Target: a band gap of 0.8 eV, within 0.2 eV. Candidates: 12 crystals of two elements. Each is calculated in turn with evGW0@r2SCAN, using VASP. The geometries come from a prior relaxation with HSE06+D3. The mean atomic mass of each candidate is already known:

<table>
<tr><th>candidate</th><th>structure</th><th>mean atomic mass (u)</th></tr>
<tr><td>AuCl3</td><td>P2_1/c</td><td>75.8</td></tr>
<tr><td>GeBr3</td><td>R-3</td><td>78.1</td></tr>
<tr><td>CO2</td><td>P4_2/mnm</td><td>14.7</td></tr>
<tr><td>GeCl3</td><td>R-3</td><td>44.7</td></tr>
<tr><td>SnI3</td><td>R-3</td><td>124.9</td></tr>
<tr><td>ZrSe2</td><td>CdI2 type</td><td>83.1</td></tr>
<tr><td>HgCl2</td><td>CdI2 type</td><td>90.5</td></tr>
<tr><td>MoS2</td><td>P6_3/mmc</td><td>53.4</td></tr>
<tr><td>HgCl2</td><td>Pnma</td><td>90.5</td></tr>
<tr><td>Bi2Te3</td><td>R3m</td><td>160.2</td></tr>
<tr><td>MoSe2</td><td>P6_3/mmc</td><td>84.6</td></tr>
<tr><td>Sb2Se3</td><td>Pnma</td><td>96.1</td></tr>
</table>

Guide: among crystals of two elements, earlier results link a higher mean atomic mass with a smaller band gap in most cases. Starting with Sb2Se3, the calculation gives 1.4 eV. Since the value is too high, the next candidate has a higher mean atomic mass: SnI3, with 124.9 u. Result: 3.9 eV. SnI3 moved the result away from the target, against the rule of thumb. So mean atomic mass is not all that counts. The search continues. Since the value is too high, the next candidate has a higher mean atomic mass: Bi2Te3, with 160.2 u. Result: 0.7 eV. With this result the target 0.8 eV is met, and this crystal is the answer.